# Dependence of the basal-plane lattice thermal conductivity at 300 K of SiGe2 (I4_1/amd) on the biaxial strain in the (001) plane and search for a target value

The aim is to identify the biaxial strain in the (001) plane for which the basal-plane lattice thermal conductivity at 300 K of SiGe2 (I4_1/amd) equals 50.17 W/(m K) to within 0.10 W/(m K). This is addressed by calculations with UPET at the PET-OMAD-S level. Runs are possible at 0, +1, +2 and +3 % only, and no other settings were considered.

At 0 %, a value of 52.79 W/(m K) is obtained. Since the value at the extreme setting used first was too high, the search was continued on the only remaining side, with +1 %. A value of 52.61 W/(m K) was obtained. The change moved the result towards the target without reaching it, so the setting is advanced further to +2 %. This gives 51.64 W/(m K). The straight line through the two latest values crosses the target at roughly +3.5 %. Accordingly, +3 % is chosen as the nearest available setting, and 50.12 W/(m K) is obtained. This result meets the target within the tolerance. The search was accordingly concluded, four runs having been made in all.